# Search over biaxial strain in the (100) plane for a chosen volume per atom of Al3In2P5 (Imm2)

The task is to find the biaxial strain in the (100) plane at which Al3In2P5 (Imm2) has a volume per atom of 21.67 Å³, to within 0.06 Å³. I use PBEsol in the unnamed plane-wave code for the runs. In this workflow I am limited to the settings -2, -1, 0, +1 and +2 %.

The run at 0 % comes first and gives 22.26 Å³.

At this point the result was too high. It is known that stretching a crystal usually gives it more volume, so the next run used -1 % and gave 21.98 Å³.

A straight line through the last two runs reaches the target at about -2.1 %. The nearest available setting is -2 %, which gives 21.70 Å³.

With that, the target is met and no further runs are needed.